The density is to be 12.104 g/cm³, within 0.300 g/cm³, for one of 9 crystals of space group P-6. Candidates are calculated singly with PBEsol, using Quantum ESPRESSO 7.5.

The candidates are listed below with their mean atomic mass, which is known beforehand.

| candidate | mean atomic mass (u) |
|---|---|
| Ca3Ag3AsP2 | 64.5 |
| ZrWN2 | 75.8 |
| ZrMoN2 | 53.8 |
| Si3Ge3P8 | 39.3 |
| TaAlN2 | 59.0 |
| ZrCrN2 | 42.8 |
| TaNbVC3 | 60.1 |
| TaIr6SiGe | 159.4 |
| Ba3Sr3Zn2N6 | 63.5 |

Earlier results suggest that, for crystals of space group P-6, a higher mean atomic mass usually comes with a higher density, so we choose accordingly.

Candidate 1 is Si3Ge3P8, with a density of 2.950 g/cm³. The value is too low. Moving to a higher mean atomic mass, ZrWN2 (75.8 u) gives 10.914 g/cm³. Below target, so the next candidate has a higher mean atomic mass. This is TaIr6SiGe, at 159.4 u, giving 18.606 g/cm³. Result: no crystal found. On the evidence so far and the rule behind the search, the mean atomic mass of the crystal sought is expected to lie between 75.8 u and 159.4 u. The remaining candidates all fall outside this range. For reference, the closest value was 10.914 g/cm³, obtained for ZrWN2.